Tuning the volume per atom of GaSb (zinc blende) by strain along [111] under uniaxial stress

Calculations with PBEsol, carried out in VASP, are used to find the strain along [111] under uniaxial stress at which GaSb (zinc blende) has a volume per atom of 29.103 Å³, to within 0.050 Å³. At settings other than -3, -1.5, 0, +1.5 and +3 %, no runs could be done.

Starting at 0 %, one obtains 28.548 Å³. It is known that stretching a crystal usually gives it more volume. With the current value too low, the search therefore moves to +3 %, where the result is 29.096 Å³. With this value the tolerance is met, and the search is complete.